# Search over pressure for a target volume per atom of Pd4S5F3 (Imm2)

To find the pressure giving Pd4S5F3 (Imm2) a volume per atom of 15.68 Å³ (tolerance 0.10 Å³), a series of PBE calculations was run in Quantum ESPRESSO. Settings other than 0, 3, 6, 9 and 12 GPa cannot be run.

Run 1 at 6 GPa gives 16.06 Å³. So far the value is too high. It is known that pressure lowers the volume per atom. The next setting is therefore 12 GPa, which gives 15.35 Å³. The linear estimate is 9.2 GPa. The next run is therefore at 9 GPa, and it gives 15.68 Å³. This meets the target of 15.68 Å³ within the tolerance, and the search stops here.

The following table lists all runs in chronological order.

| pressure (GPa) | volume per atom (Å³) |
|---|---|
| 6 | 16.06 |
| 12 | 15.35 |
| 9 | 15.68 |